To find which of 15 crystals that contain barium has a Debye temperature within 10 K of 505 K, I calculated the candidates in turn with r2SCAN, using VASP 6.6.1.

From earlier calculations, the volume per atom of each candidate is already known:

```
candidate	volume per atom (Å³)
Ba2Si (antifluorite)	43.19
BaNb2PbO6 (Fm-3m)	13.57
BaMg2Bi2 (P-3m1)	34.17
BaGeF6 (R-3m)	13.77
BaSrNb2O6 (Fm-3m)	13.48
Ba3GeO (Pm-3m)	30.97
BaFeO3 (cubic perovskite)	12.24
Ba2HfTiO6 (P4mm)	13.72
Ba2CoWO6 (Fm-3m)	13.23
Ba2YNbO6 (Fm-3m)	15.13
Ba2BiPO6 (Fm-3m)	13.56
BaAgAs (P6_3/mmc)	27.81
BaTe (rock salt)	44.49
BaSrAgSbO6 (I-4)	14.04
BaTaPO2 (P4/mmm)	17.20
```

From what we already know about crystals that contain barium, a lower Debye temperature usually comes with a larger volume per atom. That guided the next pick. The first candidate was BaAgAs. Its Debye temperature is 246 K. That was too low. I tried BaFeO3 next, with a volume per atom of 12.24 Å³, which is smaller, and found 551 K. A linear estimate from the two latest results gives a volume per atom near 14.59 Å³. I picked Ba2YNbO6, whose volume per atom of 15.13 Å³ is closest, and found 501 K. So this one fits, and I did not need to look further.